# Finding a crystal of chosen electron affinity among films with (11-20) faces

Calculations with HSE06 in VASP 6.6.1 are run on one candidate at a time to find which of 12 films with (11-20) faces has an electron affinity of 4.006 eV, within 0.040 eV. Each structure had first been relaxed with PBEsol. Below is the band gap of each candidate, taken from earlier calculations.

```
candidate	crystal structure	film	band gap (eV)
Al2PN(11-20)	R3m	8.6 Å	1.4
SnPb2Se3(11-20)	P-3m1	4.3 Å	1.8
GaAlAs2(11-20)	P3m1	4.0 Å	2.6
Ge4SnTe2S3(11-20)	R3m	6.0 Å	0.8
CdPb3S4(11-20)	R-3m	8.2 Å	2.2
YScAlN3(11-20)	P3m1	8.0 Å	1.7
AlGaSbP(11-20)	P3m1	4.1 Å	2.3
Cd2HgTe2Se(11-20)	P3m1	4.5 Å	2.5
CdHgTeSe(11-20)	R3m	8.9 Å	1.6
ZnS(11-20)	R3m	7.6 Å	3.9
Al3GaSb4(11-20)	R3m	8.7 Å	1.3
Zn3Cd2Se2S3(11-20)	R3m	6.0 Å	3.2
```

Earlier results for films with (11-20) faces show that those with a larger band gap mostly have a smaller electron affinity, which guides the choice.

Starting with AlGaSbP(11-20), the calculated electron affinity is 3.623 eV.

That is too low. The next candidate has a smaller band gap: YScAlN3(11-20) (1.7 eV), which gives 1.978 eV.

Contrary to the rule of thumb, the result for YScAlN3(11-20) moves away from the target, so the band gap is only a rough guide. The search continues. As the value is below the target, Ge4SnTe2S3(11-20) is chosen next for its smaller band gap of 0.8 eV. It yields 4.015 eV.

Close enough to 4.006 eV, so this crystal is the one looked for.